The task is to find, among 8 crystals with the zinc-blende structure, the one with a maximum zone-centre phonon frequency without LO shift of 810.43 cm⁻¹ within 20.00 cm⁻¹. Calculations with PBEsol+D3 in SIESTA 5.4.2 treat the candidates one by one.

For every candidate, the mean atomic mass is already known and appears in the table.

| candidate | mean atomic mass (u) |
|---|---|
| SiC | 20.05 |
| BN | 12.41 |
| InAs | 94.87 |
| MgO | 20.15 |
| BP | 20.89 |
| AlP | 28.98 |
| GaP | 50.35 |
| InP | 72.90 |

The search relies on a trend from earlier results for crystals with the zinc-blende structure: where the mean atomic mass is higher, the maximum zone-centre phonon frequency without LO shift is mostly lower. The first result, for InAs, is 221.39 cm⁻¹. Too low. A candidate with a lower mean atomic mass follows, namely AlP at 28.98 u, and yields 449.81 cm⁻¹. The value is too low, so BN, with a lower mean atomic mass of 12.41 u, comes next and gives 1086.53 cm⁻¹. The last two results, joined by a straight line, point to a mean atomic mass of about 19.60 u. SiC (20.05 u) lies nearest and gives 812.18 cm⁻¹. This crystal is the one the search looks for, so the search stops here.